Question: which of 10 crystals that contain strontium has an effective hole mass of 1.47 mₑ, within 0.06 mₑ? The effective hole mass is calculated one candidate at a time with PBE in VASP.

The candidates and their minimum direct gaps, as found in earlier calculations, are as follows.

```
candidate   structure  minimum direct gap (eV)
SrZr2SnO6        Pmm2                      3.2
SrCaTiO4         I4mm                      2.1
SrZnTeO          Cmcm                      1.4
SrSn2PbO6       I-42m                      1.7
BaSrMg4Bi4      P-3m1                      0.4
SrCaSn           Pnma                      0.3
BaSr2P2O8        R-3m                      5.5
SrMgCl4        P4/mmm                      3.2
Sr3CaNb2O9      P-3m1                      3.0
BaSrMg4As4      P-3m1                      1.4
```

For crystals that contain strontium, earlier results link minimum direct gap and effective hole mass: where the minimum direct gap is larger, the effective hole mass is mostly larger as well. This sets the order of the search.

1. Run 1, SrCaSn: 0.35 mₑ.
2. Too low. Sr3CaNb2O9, whose minimum direct gap is 3.0 eV, is larger in minimum direct gap and gives 1.62 mₑ.
3. Too high. SrCaTiO4, whose minimum direct gap is 2.1 eV, is smaller in minimum direct gap and gives 1.48 mₑ.

This crystal matches the target within the tolerance, which ends the search after three runs.